### Screening crystals of space group R3 for a given elastic constant C11

Which of 9 crystals of space group R3 has an elastic constant C11 of 297.32 GPa, within 8.00 GPa? We answer this by calculating the elastic constant C11 of one candidate after another with PET-OMat-S in UPET 0.3.1.

Values of mean nearest-neighbour distance for all candidates, known from earlier calculations, are collected in the table below.

| candidate | mean nearest-neighbour distance (Å) |
|---|---|
| Ge7Sn5 | 2.5863 |
| TiMn2MoO6 | 2.0072 |
| Pd4SiGe3 | 2.5790 |
| NaLiTaNbS6 | 2.4254 |
| InFe3O6 | 2.0114 |
| Ni3SeO6 | 1.9019 |
| AlFeBi2O6 | 2.0215 |
| Ga3In3WO12 | 1.9757 |
| Al3GaS6 | 2.4003 |

Among crystals of space group R3, a larger mean nearest-neighbour distance mostly goes with a lower elastic constant C11, according to earlier results. The search uses this trend. As the first candidate, Ga3In3WO12 has an elastic constant C11 of 165.06 GPa. This is below the target, so a crystal with a smaller mean nearest-neighbour distance is next: Ni3SeO6, with 1.9019 Å. It gives 293.58 GPa. With a result matching 297.32 GPa, this crystal is the one sought, identified after two runs.